Using PET-MAD-S 1.6 in UPET, we search for the strain along [001] under uniaxial stress at which the volume per atom of Na4SnO4 (P-1) equals 14.73 Å³ to within 0.01 Å³. In answering this, we are restricted to the settings at which a run can be made, namely -4.5, -3, -1.5 and 0 %.

Our first run is made at 0 % and returns 14.82 Å³. We know that stretching a crystal usually gives it more volume. With the current value too high, this points us toward -1.5 %, and the run there gives 14.73 Å³. This meets the target of 14.73 Å³ within the tolerance, which brings the search to an end.